The task is to pick, from 8 crystals of the CsCl type that contain gold, a crystal whose elastic constant C12 is 126.71 GPa, within 2.00 GPa. The elastic constant C12 is computed with PET-OMAD-S in UPET, one candidate after another. The volume per atom values below come from earlier calculations, one for each candidate.

```
candidate,volume per atom (Å³)
YAu,22.32
ZnAu,15.27
CsAu,35.97
MgAu,17.23
LuAu,21.23
ScAu,18.86
BeAu,12.57
LaAu,25.90
```

Earlier results for crystals of the CsCl type that contain gold suggest that a larger volume per atom usually goes with a lower elastic constant C12, and we use that to guide the choice. Starting with ScAu, the calculated elastic constant C12 is 91.42 GPa. This is too low. Going to a smaller volume per atom leads to BeAu, at 12.57 Å³, which gives 132.61 GPa. Fitting a straight line to the last two results suggests a volume per atom of about 13.47 Å³. Among the remaining candidates, ZnAu (15.27 Å³) is nearest, and it gives 127.60 GPa. This crystal matches the target within tolerance, which ends the search.